Finding the shear strain between [001] and [010] that gives HfTiO4 (P2_1/c) a chosen mean nearest-neighbour distance

The aim here is a mean nearest-neighbour distance of 1.9842 Å for HfTiO4 (P2_1/c), to within 0.0004 Å, by adjusting the shear strain between [001] and [010]. Each trial is a calculation with PBE in VASP 6.6.1. It helps to keep in mind that the calculations cover just 0, +2.25, +4.5 and +6.75 %, and nothing beyond these settings.

Starting at 0 %, the calculation returns 1.9864 Å.

The first run already used a setting at one end of the available range, and its result came out too high. That leaves only settings on one side to try, so the next run uses +2.25 %. It gives 1.9843 Å.

This result is within the tolerance, which brings the search to an end.